We want the mean nearest-neighbour distance of HfWN2 (P-6m2) to come to 2.2100 Å, within 0.0020 Å, by changing the biaxial strain in the (0001) plane. Calculations with PBE in VASP show when it does. Only the settings -2.4, -1.2, 0, +1.2 and +2.4 % are available for runs.

Start with 0 %: the result is 2.1953 Å. Because stretching a crystal usually moves its atoms apart, a value that is too low points to +2.4 %. That run gives 2.2143 Å.

The runs at 0 % and +2.4 % lie on either side of the target, so we go to +1.2 % between them and get 2.2043 Å. No setting hits the target. The neighbours +1.2 % and +2.4 % give results on either side of 2.2100 Å, but neither is within the tolerance. The closer one is +2.4 %, with 2.2143 Å. A straight line between the two reaches 2.2100 Å at about +1.9 %.

The runs described above appear below in the same order as they were made.

```
strain (%),mean nearest-neighbour distance (Å)
0,2.1953
2.4,2.2143
1.2,2.2043
```